Searching crystals of four elements for a wanted minimum direct gap

The task is to find, among 9 crystals of four elements, a crystal with a minimum direct gap of 2.827 eV within 0.060 eV. We calculate one candidate after another with GLLB-SC, using GPAW 26.7.0. The crystal structures come from an earlier relaxation with r2SCAN.

We already know the mean atomic mass of all candidates, as the following table shows.

| candidate | mean atomic mass (u) |
|---|---|
| Mg3Zn2Cd3S8 (C2/m) | 49.8 |
| ScInCu2O4 (C2/m) | 43.9 |
| MgCd2Te2Se (P3m1) | 97.2 |
| ZnCd3Te2Se2 (Amm2) | 102.0 |
| Sr2VInO6 (Fm-3m) | 43.7 |
| ZnCd2WN4 (Pc) | 66.3 |
| Al3In2BN6 (Cm) | 33.8 |
| MgCdHgTe3 (Imm2) | 120.0 |
| Cs2InAgCl6 (Fm-3m) | 70.1 |

For crystals of four elements, earlier results link a higher mean atomic mass to a smaller minimum direct gap in most cases, and this guides the choice.

The search opens with MgCd2Te2Se, which gives 1.874 eV. With the result below the target, we turn to a lower mean atomic mass. The candidate ZnCd2WN4 has a mean atomic mass of 66.3 u and gives 2.722 eV. To raise the result, we look for a crystal with a lower mean atomic mass. Mg3Zn2Cd3S8, at 49.8 u, gives 2.035 eV. With Mg3Zn2Cd3S8, the result moves the wrong way, contrary to the rule of thumb. This shows that more than the mean atomic mass matters, so we keep searching. Since the last value is too low, the next candidate is Al3In2BN6, with a lower mean atomic mass of 33.8 u. We obtain 2.832 eV. That is close enough to 2.827 eV, and the search ends with this crystal.